For GaSb (zinc blende), the share of Ga replaced by Al is sought at which the band gap equals 0.379 eV, within 0.020 eV. Calculations with PBE, carried out in GPAW, provide the answer. Only the settings 0, 50, 75 and 100 % are accessible to calculation.

The search begins at 0 %, where the value obtained is 0.000 eV.
The first run used a setting at one end of the available range, and its result was too low. Only settings on one side therefore remain, and the next run uses 50 %, which gives 0.373 eV.
At 50 % the result, 0.373 eV, is within the required tolerance. The search is complete after two runs.